The aim is to find, among 9 crystals of space group R3m, one with an elastic constant C13 of 95 GPa, within 3 GPa. Candidates are calculated one after another with PBEsol in the unnamed plane-wave code.

The formation energy of each candidate is known from earlier calculations:

| candidate | formation energy (eV/atom) |
|---|---|
| TaMoN | −0.60 |
| Mg2Zn2Te3Se | −0.63 |
| Al7Sb2As4P | −0.33 |
| ScZnInO4 | −2.23 |
| HfAlCN | −0.89 |
| ZnHgSeS | −0.45 |
| AlGaSbP | −0.25 |
| Ga7Sb3As4 | −0.20 |
| AlGa4Sb5 | −0.12 |

Earlier results for crystals of space group R3m show that those with a higher formation energy mostly have a lower elastic constant C13. This guides the choice of the next candidate.

For a start, Mg2Zn2Te3Se is taken. Its elastic constant C13 is 29 GPa. That is too low, so the next candidate has a lower formation energy: HfAlCN, with −0.89 eV/atom. It gives 96 GPa. That matches the target of 95 GPa, so this is the crystal sought. The search stops here.